Which of 11 crystals that contain bismuth has a Young's modulus of 191 GPa, within 5 GPa? The Young's modulus is calculated with SevenNet-l3i5 in SevenNet, one candidate at a time.

The mean nearest-neighbour distance of each candidate is known from earlier calculations:

| candidate | mean nearest-neighbour distance (Å) |
|---|---|
| MnCoBi2Sb2 (Pm) | 2.6186 |
| ScGaBi2O6 (R3) | 2.0788 |
| Pd3Bi2O2 (R-3m) | 2.3329 |
| Al2RuBiO6 (R3) | 1.9524 |
| K2NbBiO6 (Fm-3m) | 2.2062 |
| In2Ni6BiSb (Pmm2) | 2.5301 |
| TaBiN2Cl2 (Cmmm) | 2.2422 |
| Ba3Na3Bi2P (P-6) | 3.3151 |
| Cd2BiSbO6 (R3) | 2.1168 |
| Al2Ga5BiO12 (R3) | 1.9540 |
| KRu2BiO6 (Imm2) | 2.0913 |

The mean nearest-neighbour distance serves as a guide here, since earlier results for crystals that contain bismuth show that a larger mean nearest-neighbour distance mostly comes with a lower Young's modulus.

Starting with In2Ni6BiSb, the Young's modulus comes out at 61 GPa.

Since that is too low, Al2RuBiO6, with a smaller mean nearest-neighbour distance of 1.9524 Å, is next. Result: 191 GPa.

This crystal matches the target value 191 GPa, so the search stops after two runs.